The runs below search for the biaxial strain in the (0001) plane that gives Ge2SnTe3 (P-3m1) a mean nearest-neighbour distance of 3.024 Å, allowing 0.002 Å either way. They were done with PBE in VASP. Within this data set, results can only be looked up at -2, -1, 0 and +1 %.

The search starts at +1 %, where the result is 3.060 Å. We know that stretching a crystal usually moves its atoms apart. With the value so far too high, the next run is placed at -1 %. It gives 3.035 Å.

A linear estimate from the last two runs gives about -1.9 %. The next run is therefore at -2 %, the nearest available setting, and the result is 3.024 Å. Since this falls within the tolerance, the search is complete.

For reference, every run mentioned so far is collected in the following table in the order it was carried out.

```
strain (%)  mean nearest-neighbour distance (Å)
1                                         3.060
-1                                        3.035
-2                                        3.024
```